PBE calculations with VASP locate the strain along [1-100] under uniaxial stress giving Ba2SrTi3O9 (P3m1) a density of 5.464 g/cm³ (tolerance 0.004 g/cm³). The accessible settings are restricted to -2, -1, 0, +1 and +2 %.

We begin at 0 % and obtain 5.483 g/cm³. Because stretching a crystal usually lowers its density, a value that is too high points to +2 %. It gives 5.439 g/cm³. The linear estimate is about +0.9 %. Its nearest available setting, +1 %, returns 5.464 g/cm³. This is within tolerance of the target, and no further runs are needed.